We determine the pressure at which the minimum optical phonon frequency of CdSiN2 (R3m) reaches 113.71 cm⁻¹ within 0.90 cm⁻¹, using PBE calculations in VASP 6.6.1. Within this study, simulations are restricted to 0, 4, 8 and 16 GPa.

At 8 GPa, the initial calculation yields 109.17 cm⁻¹. This is too low, and one run does not indicate the direction, so a second run at 0 GPa follows. It gives 117.51 cm⁻¹. From a straight line through the two latest results, the target lies near 3.6 GPa. We use 4 GPa, the closest setting, and obtain 113.71 cm⁻¹. This value is within the tolerance, and the search stops here after three runs.

Below, the runs appear in the order in which they were made.

```
pressure (GPa)  min. optical phonon at Γ (cm⁻¹)
8                                        109.17
0                                        117.51
4                                        113.71
```